# A search of crystals that contain indium for a given bulk modulus

Calculations with PET-MAD-S 1.6 in UPET are used to search 10 crystals that contain indium for one with a bulk modulus of 117.0 GPa, within 5.0 GPa. Only one candidate is calculated at a time.

Earlier calculations provide the formation energy for every candidate, as given in the following table.

\begin{tabular}{lr}
\hline
candidate & formation energy (eV/atom) \\
\hline
InF3 (ReO3 type) & -2.797 \\
AlGa2In3Sb6 (P3m1) & -0.211 \\
Ga4In6SbAs3P6 (Pm) & -0.360 \\
Al3Ga2InPN5 (Cm) & -0.746 \\
Al5Ga2InAs6N2 (Pm) & -0.520 \\
ScIn5N6 (P31m) & -0.410 \\
LaAlInN3 (P3m1) & -0.713 \\
GaIn5SbP5 (Pmm2) & -0.332 \\
InAlN2 (P3m1) & -0.768 \\
GaInAu2S6 (P1) & -0.374 \\
\hline
\end{tabular}

The selection is guided by earlier results for crystals that contain indium, in which a higher formation energy mostly accompanies a lower bulk modulus.

The first candidate chosen is AlGa2In3Sb6. Its bulk modulus is calculated as 45.7 GPa. This is too low, so a crystal with a lower formation energy is taken next: InAlN2, whose formation energy is -0.768 eV/atom. It gives 170.5 GPa. Drawing a straight line through the two most recent results places the target near a formation energy of -0.529 eV/atom. The candidate closest to this is Al5Ga2InAs6N2 (-0.520 eV/atom), which yields 80.8 GPa. From a linear estimate based on the last two results, the target should be met at a formation energy near -0.620 eV/atom. The closest candidate left is LaAlInN3, with -0.713 eV/atom, for which 162.2 GPa is obtained. On the basis of the results obtained and the rule used to guide the search, the required crystal is expected to have a formation energy between -0.713 eV/atom and -0.520 eV/atom. None of the candidates not yet calculated falls within this interval. The closest value found is that of Al5Ga2InAs6N2, 80.8 GPa, and the search is therefore ended after four runs.